The question considered here is which biaxial strain in the (0001) plane brings the band gap of W4TeSe7 (P3m1) to 0.53 eV, to within 0.01 eV. It is answered by calculations in GPAW 26.7.0 with PBE+D3(BJ). Runs were possible at -1, 0, +1 and +2 % only, and the discussion below is confined to these settings.

At -1 %, the initial calculation yields a value of 0.70 eV. An extreme setting was chosen for the first run, and the result exceeds the target. Consequently the search is confined to one side of the range. The next run, at +1 %, returns 0.66 eV. The previous step brought the value closer to the target without reaching it. Continuing in the same direction, a run at +2 % yields 0.54 eV. The result agrees with the target of 0.53 eV to within the tolerance, so no further runs are required.